## Finding a crystal with a target band gap among crystals that contain tellurium

The task is to find a band gap of 2.61 eV, within 0.07 eV, among 9 crystals that contain tellurium. Candidates are calculated one at a time using HSE06@PBE in GPAW. All crystals entered the calculations in structures previously relaxed with r2SCAN.

The known mean atomic mass of all candidates is listed in the following table.

| candidate | structure | mean atomic mass (u) |
|---|---|---|
| PbTeO3 | P2_1/m | 76.56 |
| BeTe | zinc blende | 68.31 |
| AgInTe2 | I-42d | 119.47 |
| Mg6SiTe2C | Fm-3m | 44.11 |
| ZnCdTe2 | Cm | 108.25 |
| ZrTeO | half-Heusler | 78.27 |
| Zn2BeHg3Te6 | Cm | 125.60 |
| Mg3CdTeS3 | P3m1 | 51.14 |
| GeSn2Te2Se | P3m1 | 107.37 |

Among crystals that contain tellurium, a higher mean atomic mass has mostly gone with a smaller band gap in earlier results, and the search uses this as a guide.

We begin with AgInTe2, which gives 0.85 eV. Too low. The next choice is BeTe, whose mean atomic mass of 68.31 u is lower, and its result is 2.64 eV. This is within the tolerance, so this crystal is the one sought.